For MnPdGe (P-62m), we search for the share of Mn replaced by Ni that gives a density of 9.37 g/cm³ within 0.04 g/cm³. The runs use PBEsol in Quantum ESPRESSO. Calculations are available only at 0, 33.3, 66.7 and 100 %.

A first run at 0 % yields 9.09 g/cm³.

The search began at an end of the available settings. That result falls short of the target. The next candidate is 66.7 %, on the only side left. It yields 9.53 g/cm³.

The last two runs suggest, by a straight line, about 42 %. The closest setting we can use is 33.3 %. It yields 9.34 g/cm³.

The tolerance is met, and the search ends here.